For MoBi (zinc blende), the question is which volume per atom brings the pressure to −1.2 GPa, within 0.4 GPa. This is answered by calculations with PBEsol in VASP 6.6.1. Runs are limited to 27.967, 29.478, 30.194, 30.682 and 31.284 Å³, and no intermediate settings are available.

The first run, at 31.284 Å³, gives −2.7 GPa. So far the value is too low. It is known that a smaller volume means a higher pressure. The search therefore moves to 30.682 Å³, which gives −1.4 GPa. This agrees with the target of −1.2 GPa within the tolerance, and the search ends after two runs.